Finding the biaxial strain in the (001) plane for a target minimum direct gap in AgNbO3 (P4/mbm)

The question is at which biaxial strain in the (001) plane the minimum direct gap of AgNbO3 (P4/mbm) reaches 0.848 eV, within 0.010 eV. Calculations with PBEsol in ABINIT 10.8.3 answer it. The available settings are limited to -2, -1, 0, +1 and +2 %.

The first setting tried is +1 %. The calculation gives 0.874 eV.
The result is above the target. A single run gives no direction. So a second run follows at 0 %, and it gives 0.825 eV.
Settings 0 % and +1 % sit next to each other in the range. Their results bracket the target of 0.848 eV. Yet both are outside the tolerance. We report 0 % as the closest, with 0.825 eV. A linear estimate between them gives about +0.5 %.